**A search among crystals of space group Pm-3m that contain nitrogen for a chosen band gap**

The task: among 8 crystals of space group Pm-3m that contain nitrogen, find one with a band gap of 1.16 eV, within 0.10 eV. Each candidate is calculated in turn with HSE06@PBE in GPAW. Structure relaxation was done separately, with PBEsol.

Each candidate comes with a known mean atomic mass:

```
candidate  mean atomic mass (u)
Sr3BiN                       97
Sr3PN                        62
Mg3H3N                       13
GaAl3N4                      26
Ca3SbN                       51
Sr3SbN                       80
Sr3AsN                       70
Mg3NF3                       21
```

Among crystals of space group Pm-3m that contain nitrogen, a higher mean atomic mass mostly goes with a smaller band gap. Earlier results show this. We use it to pick the next candidate. Candidate one is Sr3PN. Its calculated band gap is 1.51 eV. Too high. We move to a higher mean atomic mass and pick Sr3AsN (70 u). The result is 1.44 eV. That is too high. So a crystal with a higher mean atomic mass comes next: Sr3SbN, whose mean atomic mass is 80 u. It gives 1.16 eV. The search ends with Sr3SbN. Its value of 1.16 eV lies within the tolerance. Total: three runs.